To find which of 10 crystals that contain tungsten reaches a formation energy of -1.5612 eV/atom within 0.0500 eV/atom, we ran rev-vdW-DF2 calculations in VASP 6.6.1, one candidate at a time.

We used the known mean atomic mass of the candidates, listed here.

| candidate | structure | mean atomic mass (u) |
|---|---|---|
| WGe2 | I4/mmm | 110 |
| ReWSe2S2 | P3m1 | 99 |
| WMoTe4 | C2/m | 132 |
| TiWTeSe3 | P-3m1 | 99 |
| NbWS4 | P-3m1 | 67 |
| W2Sn2TeSe7 | P3m1 | 107 |
| PdWO4 | Cmmm | 59 |
| VW2MoSe8 | P2/m | 96 |
| WAsI | Pm | 129 |
| W4TeSe4S3 | Cm | 106 |

Earlier results had shown that, for crystals that contain tungsten, the mean atomic mass and formation energy mostly rise together, a higher mean atomic mass going with a higher formation energy. This informed the choice.

A first calculation for VW2MoSe8 gave -0.4499 eV/atom. Too high. The next candidate, PdWO4, had a lower mean atomic mass of 59 u and came out at -1.5306 eV/atom. This crystal met -1.5612 eV/atom, which ended the search after two runs.